This memo covers a search through 15 crystals that contain tin for a minimum direct gap of 4.501 eV, with a tolerance of 0.200 eV. I run r2SCAN calculations in VASP 6.6.1 on one candidate at a time. I collected the volume per atom of the candidates from earlier calculations in the following table.

| candidate | structure | volume per atom (Å³) |
|---|---|---|
| SnPb4Se2S3 | I4mm | 27.524 |
| Ba4CaSn5O15 | P4/mmm | 13.914 |
| MgSnS3 | Cm | 22.142 |
| KSnAs | P6_3mc | 31.672 |
| ZrHf2SnO8 | I-42m | 11.210 |
| SiGe2Sn | Cm | 24.777 |
| Li2SnF6 | P-31m | 10.547 |
| SnClF | P4/nmm | 19.657 |
| SnS | Cmcm | 24.648 |
| RbSn2As3O12 | R-3 | 14.745 |
| ZnAg2SnS4 | Pmn2_1 | 22.921 |
| Ba3SnO4 | Amm2 | 20.216 |
| BaSnF6 | R-3 | 14.530 |
| CdGe2SnO7 | C2 | 12.960 |
| Sn3N4 | P6_3/m | 16.689 |

Earlier results for crystals that contain tin show that those with a larger volume per atom mostly have a smaller minimum direct gap. This relation guides the choice among the candidates.

For RbSn2As3O12, the first candidate, I get 3.373 eV.

That is too low, so the next candidate should have a smaller volume per atom. I chose ZrHf2SnO8, whose volume per atom is 11.210 Å³. It gives 4.513 eV.

That matches the target of 4.501 eV, and the search ends after two runs.